Screening films that contain tin for a target minimum direct gap

Using r2SCAN in the unnamed plane-wave code, candidates from 12 films that contain tin are calculated one after another until one has a minimum direct gap of 2.4 eV, within 0.1 eV. The table lists the mean nearest-neighbour distance of every candidate, taken from earlier calculations.

```
candidate       crystal structure                              film  mean nearest-neighbour distance (Å)
GeSn3C2(11-20)               P3m1                             3.8 Å                               2.1640
ThPdSn(110)          half-Heusler                            14.2 Å                               2.8488
Si3SnF(100)                     –  13 Å, H-capped, F at the surface                               2.1200
GeSn2C(100)                Pmn2_1                             7.8 Å                               2.2698
Cd2SiSnP4(100)                I-4                            11.5 Å                               2.3592
CdSnO3(11-20)                 R-3                             5.5 Å                               2.0453
HfSnO4(100)                  Cmmm                            13.6 Å                               2.0217
SnPbTeS(11-20)                R3m                             8.8 Å                               2.7417
SnO2(0001)                 P3_221                             8.4 Å                               1.9478
Sn2Te5(100)                  C2/m                            17.5 Å                               2.8683
SrSnS2(010)                P2_1/c                             5.8 Å                               2.6623
SnSeS(110)                   Imma                            13.3 Å                               2.5820
```

Guide for films that contain tin, from earlier results: a larger mean nearest-neighbour distance mostly comes with a smaller minimum direct gap.

The first candidate is GeSn3C2(11-20). Its minimum direct gap comes out at 0.9 eV. The result falls short, so the search moves to a smaller mean nearest-neighbour distance: SnO2(0001) (1.9478 Å) yields 2.4 eV. The match to 2.4 eV identifies this crystal as the one sought. Two runs were made in all.